Which of 10 crystals of space group Pmma has a bulk modulus of 174.18 GPa, to within 7.00 GPa? The bulk modulus is calculated with PET-OMAD-S in UPET 0.3.1, one candidate at a time. Each candidate has a known formation energy from earlier calculations. They are as follows.

```
candidate	formation energy (eV/atom)
VPt	-0.584
ZrTiTa2W2	0.171
NbPt	-0.654
SiSn	0.137
Ti2TaVMo2	0.112
SiGe	0.010
ZrHfV2W2	-0.089
TaPt	-0.661
PtMo	-0.356
HfTiGe2	-0.527
```

For crystals of space group Pmma, earlier results link a higher formation energy with a lower bulk modulus in most cases. That trend steers the choice of candidate.

The search starts with VPt, whose bulk modulus comes out at 247.65 GPa. Above the target, so the search moves to a higher formation energy. PtMo, with −0.356 eV/atom, gives 287.77 GPa. PtMo does not follow the guide: its result is further off. Formation energy alone does not decide the matter, and the search continues. Since the value is too high, SiSn is chosen for its higher formation energy of 0.137 eV/atom. Its result is 58.27 GPa. Joining the last two points with a straight line gives a formation energy near −0.112 eV/atom. ZrHfV2W2, with −0.089 eV/atom, is nearest among the rest and gives 176.15 GPa. The crystal matches the target of 174.18 GPa, so no further crystals need checking.